The question here is at which biaxial strain in the (10-10) plane the minimum direct gap of GeI3 (R-3) reaches 4.171 eV, within 0.010 eV. Calculations with G0W0@r2SCAN in VASP 6.6.1 are used to answer it. Structural relaxation had already been done with HSE06+D3, and the calculations use those structures. Within this work, runs are possible at -3, -1.5, 0, +1.5 and +3 % and at no other settings.

With 0 % as the first setting, the result is 4.070 eV. This is too low, and a single run does not show which way to go, so a second run is made at +3 %. It gives 4.173 eV. Reaching 4.173 eV at +3 %, the run meets the target of 4.171 eV. The search took two runs. Exactly 4.171 eV would follow, by interpolation between the runs, at about +2.94 %.